We search 12 crystals of space group Immm that contain silicon for a longitudinal speed of sound of 7.07 km/s. The tolerance is 0.20 km/s. Candidates are calculated one after the other with PBEsol in the unnamed plane-wave code. Known values of mean nearest-neighbour distance from earlier calculations:

| candidate | mean nearest-neighbour distance (Å) |
|---|---|
| Zr2AlSi2 | 2.57 |
| Mn3Fe6Si2Ge | 2.38 |
| Hf2AlSi2 | 2.55 |
| Nb2NiSi2 | 2.41 |
| Sc2AlSi2 | 2.56 |
| Ti2SiGeO8 | 1.85 |
| HfSi2 | 2.68 |
| Si3SnO8 | 1.80 |
| Nb2CoSi2 | 2.40 |
| Mn3Fe6SiGe2 | 2.39 |
| SiGe2SnO8 | 1.85 |
| Nb2CuSi2 | 2.44 |

Earlier results for crystals of space group Immm that contain silicon show that a larger mean nearest-neighbour distance mostly goes with a lower longitudinal speed of sound. This guides the choice.

The first candidate is Ti2SiGeO8. Its longitudinal speed of sound comes out at 9.40 km/s.

Since the value is too high, we try Nb2NiSi2. Its mean nearest-neighbour distance of 2.41 Å is larger. The result is 7.43 km/s.

By a straight line through the last two points, the target lies near a mean nearest-neighbour distance of 2.51 Å. We take Hf2AlSi2, with 2.55 Å, and obtain 5.43 km/s.

A straight line through the last two results puts the target at a mean nearest-neighbour distance of about 2.44 Å. Of the remaining candidates, Nb2CuSi2 comes nearest, at 2.44 Å. It gives 6.98 km/s.

This crystal is the one sought, and the search stops.